### Finding the biaxial strain in the (001) plane at which TiNbAl5Cu (P4/mmm) reaches the wanted mean nearest-neighbour distance

The task was to find, by calculation with r2SCAN in VASP 6.6.1, the biaxial strain in the (001) plane at which TiNbAl5Cu (P4/mmm) has a mean nearest-neighbour distance of 2.6438 Å within 0.0050 Å. I should say that runs are possible at -2, -1, 0, +1 and +2 % and at nothing in between.

The first run was at +2 %, with a result of 2.7391 Å. The value so far is too high. Since stretching a crystal usually moves its atoms apart, the next setting belongs on the side that corrects this, so I tried +1 %, which gives 2.7122 Å. Going by a straight line through the last two points, the target should be reached near −1.5 %. The nearest available setting, −2 %, gave 2.6316 Å. Since the target falls between the results at −2 % and +1 %, I tried 0 %, which lies between them. The result was 2.6853 Å. Between −2 % and 0 % the result passes the target, so −1 % was next. It came out at 2.6585 Å. −2 % and −1 % are neighbouring settings, and the target of 2.6438 Å lies between their results, but neither comes within the tolerance. The closer of the two is −2 %, at 2.6316 Å. A straight line between the two results would reach 2.6438 Å at about −1.5 %.

For reference, this is the full list of runs, in the same order as they were carried out.

| strain (%) | mean nearest-neighbour distance (Å) |
|---|---|
| 2 | 2.7391 |
| 1 | 2.7122 |
| −2 | 2.6316 |
| 0 | 2.6853 |
| −1 | 2.6585 |